### Matching a target volume per atom among crystals that contain arsenic

Which of 8 crystals that contain arsenic had a volume per atom of 29.5 Å³, to within 0.2 Å³, was determined by calculating one candidate at a time with r2SCAN in GPAW. Each candidate was listed with its mean atomic mass, which was known beforehand.

| candidate | structure | mean atomic mass (u) |
|---|---|---|
| AlInAs2 | P-4m2 | 73 |
| HgSiSbAs | I2_12_12_1 | 106 |
| Ga2CdSiAs4 | I-42m | 72 |
| Pd3As | I-4 | 99 |
| ZnSnAsP | Pmm2 | 72 |
| AlAs | zinc blende | 51 |
| AlGa2SbAs2 | P3m1 | 73 |
| InTlAs2 | P-4m2 | 117 |

Earlier results for crystals that contain arsenic had shown that those with a higher mean atomic mass mostly had a larger volume per atom. This guided the choice of candidates.

First, Pd3As was calculated, giving 15.4 Å³. The value lay below the target. InTlAs2, with a higher mean atomic mass of 117 u, was calculated next and gave 29.5 Å³. This crystal was the one sought, and no further candidates were examined.